# Matching a target surface energy within a set of films that contain gallium

We search 12 films that contain gallium for a crystal with a surface energy of 0.685 J/m², accepting deviations up to 0.020 J/m². Each candidate is calculated separately with PBE in VASP.

For each candidate, the mean nearest-neighbour distance is already known from previous calculations, as the table shows.

```
candidate          crystal structure    film  mean nearest-neighbour distance (Å)
Al2Ga3Sb5(100)                 I-4m2   4.4 Å                                2.645
Al3GaPN3(11-20)                 P3m1   8.2 Å                                1.928
Ga2Ni3Sb2(110)                  C2/m  10.9 Å                                2.415
GaIn2Sb2As(100)                 Imm2   8.9 Å                                2.625
AlGa4P5(100)                     I-4   4.4 Å                                2.349
Al4GaSb5(11-20)                  R3m   6.6 Å                                2.690
Al2GaSbAs2(11-20)               P3m1   8.4 Å                                2.505
Al2GaAsN2(100)                  P2_1  10.3 Å                                1.995
Ga4CdAs4Se(11-20)                R3m   8.2 Å                                2.478
AlGaInP3(010)                   Imm2   4.0 Å                                2.345
AlGa2In2P5(11-20)                R3m   6.0 Å                                2.416
GaInAs2(11-20)                  P3m1   6.3 Å                                2.524
```

In earlier results for films that contain gallium, those with a larger mean nearest-neighbour distance have mostly shown a lower surface energy, and the selection of candidates relies on this.

1. We begin with Ga2Ni3Sb2(110), and the calculation gives 0.984 J/m².
2. Because the last result is too high, we move to Al4GaSb5(11-20), whose mean nearest-neighbour distance of 2.690 Å is larger. The calculation yields 0.548 J/m².
3. By a straight line through the last two results, the target lies near a mean nearest-neighbour distance of 2.604 Å. GaIn2Sb2As(100) comes closest among the rest (2.625 Å) and gives 0.347 J/m².
4. Contrary to the guiding rule, GaIn2Sb2As(100) moved the result away from the target, indicating that more than the mean nearest-neighbour distance is involved. We continue with the remaining candidates. Because the last result is too low, we move to AlGa2In2P5(11-20), whose mean nearest-neighbour distance of 2.416 Å is smaller. The calculation yields 0.690 J/m².

That agrees with the target of 0.685 J/m² closely enough, so this is the crystal in question, and the search stops.